## Tuning the strain normal to the plane of WMoO6 (Amm2) by biaxial strain in the (001) plane

Task: find the biaxial strain in the (001) plane at which WMoO6 (Amm2) has a strain normal to the plane of −1.0 % (tolerance 0.2 %). Method: r2SCAN, in the unnamed code. Restriction: the setting is limited to -2, -1, +1 and +2 %.

Run 1 (+2 %): −1.8 %. Result so far: too low. Known relation: a crystal that is stretched in a plane usually gets thinner across it. Next setting accordingly: +1 %. Value: −0.9 %. This is within the tolerance, and the search ends. For exactly −1.0 %, interpolation between runs points to about +1.11 %.